The aim is to find the strain along [001] under uniaxial stress at which CuBiTeO (P4/nmm) has a volume per atom of 19.930 Å³, to within 0.030 Å³. I use PBE in VASP 6.6.1. I can run calculations only at the following settings: -3, -1.5, 0, +1.5 and +3 %.

My first run is at 0 %. It gives 20.062 Å³.

Result so far: too high. It is known that stretching a crystal usually gives it more volume, which points to -1.5 %. That run gives 19.938 Å³.

That is within the tolerance, so the search ends here.